Setting the minimum direct gap of Mg4TeS3 (Pm): a search over strain along [010] under uniaxial stress

Target: a minimum direct gap of 2.87 eV for Mg4TeS3 (Pm), within 0.01 eV. Variable: strain along [010] under uniaxial stress. Method: r2SCAN in VASP 6.6.1. The available settings are limited to 0, +0.75, +1.5 and +2.25 %.

The first run, at 0 %, gives 2.71 eV.

The first run used the setting at one end of the range, and its value came out too low. That leaves only the settings on one side, so +1.5 % is tried next. It gives 2.82 eV.

A straight line through the last two runs reaches the target at about +2.18 %. The nearest available setting, +2.25 %, gives 2.87 eV.

The target is 2.87 eV, and this result is within tolerance. The search ends after three runs.